The mean nearest-neighbour distance of Ga2In2As3N (Pm) is to be brought to 2.3011 Å, within 0.0008 Å. The required biaxial strain in the (100) plane is found by runs with PBEsol, done in the unnamed plane-wave code. Calculations can be carried out at -0.5, 0, +0.5 and +1 %, and at no other settings.

The search is started at +0.5 %. The result is 2.2962 Å.

The present value is too low. The side to search is set by a known relation: stretching a crystal usually moves its atoms apart. Accordingly +1 % is used. It yields 2.3015 Å.

This is within the tolerance, and the search ends.

The exact target, 2.3011 Å, is expected at about +0.962 % by interpolation between the runs.